**How the pressure sets the minimum optical phonon frequency of MgV2O6 (C2/m)**

For MgV2O6 (C2/m), we look for the pressure that brings the minimum optical phonon frequency to 177.07 cm⁻¹, allowing a tolerance of 0.80 cm⁻¹. Each run is a PBEsol calculation in VASP. Keep in mind that runs are possible at 0, 2, 4 and 8 GPa and at no other settings.

The first run, at 0 GPa, gives 93.49 cm⁻¹. Since the first run sat at an extreme setting and gave too low a value, only one direction is left to search. The next run used 4 GPa. It gave 177.57 cm⁻¹. Since this falls within the tolerance, the search ends after two runs. To hit 177.07 cm⁻¹ exactly, interpolation between the runs suggests a setting of about 3.98 GPa.